For GeC (P6_3mc), the maximum zone-centre phonon frequency without LO shift should reach 828 cm⁻¹, within 3 cm⁻¹. The strain along [0001] under uniaxial stress needed is found with r2SCAN in the unnamed code. Calculations are available only at -4.5, -3, -1.5 and 0 %.

At 0 %, the first run gives 785 cm⁻¹. Too low at the end of the range: the first run leaves only one side to search. Running -3 % next gives 829 cm⁻¹. That lies close enough to the target of 828 cm⁻¹, and the search stops here.